A shear modulus of 67.58 GPa, to within 3.00 GPa, is sought among 11 crystals of three elements. One candidate at a time is calculated with PET-OMat-S in UPET. Earlier calculations have given the mean nearest-neighbour distance for every candidate. These values are collected below.

| candidate | structure | mean nearest-neighbour distance (Å) |
|---|---|---|
| Mg2InSn | Cmmm | 3.19 |
| Ni3Cu3Sb2 | Pmm2 | 2.61 |
| NbCo2Ni | Pmm2 | 2.46 |
| Al3PN2 | I-4m2 | 2.01 |
| HfTiPd6 | P4/mmm | 2.78 |
| Ta8Co3Ni | P422 | 2.56 |
| CsSrI3 | cubic perovskite | 3.51 |
| AgAu5Pt6 | I4mm | 2.82 |
| FeNi2Pt2 | Imm2 | 2.50 |
| TaAl2Co | I4/mmm | 2.71 |
| ZrNiGe | P6_3mc | 2.52 |

The choice is guided by earlier results for crystals of three elements, in which the shear modulus is mostly lower where the mean nearest-neighbour distance is larger.

Starting with FeNi2Pt2, the result is 76.87 GPa. Too high a value calls for a larger mean nearest-neighbour distance, and Ni3Cu3Sb2, with 2.61 Å, is calculated next, yielding 37.67 GPa. A straight line through the last two results puts the target at a mean nearest-neighbour distance of about 2.53 Å. Of the candidates left, ZrNiGe comes nearest, at 2.52 Å. It gives 81.60 GPa. The value exceeds the target. Next, Ta8Co3Ni is chosen for its larger mean nearest-neighbour distance (2.56 Å), and 68.28 GPa is obtained. This crystal is accordingly taken as the one that was looked for, and no further crystals are examined.